## The biaxial strain in the (0001) plane at which SiGe2Sn (P3m1) has the wanted in-plane stress

Which biaxial strain in the (0001) plane puts the in-plane stress of SiGe2Sn (P3m1) at −2.9 GPa, within 0.3 GPa? Calculations with PBE in GPAW 26.7.0 settle it. Runs are only available at -2, -1, +1 and +2 %.

First run at +2 %, result 2.5 GPa.

Since more stretching needs more tensile stress and the value so far is too high, +1 % is the next setting to try. It gives 1.3 GPa.

A straight line through the last two runs reaches the target at about −2.5 %. The nearest available setting is −2 %, which gives −2.8 GPa.

Close enough to −2.9 GPa, so that ends the search after three runs.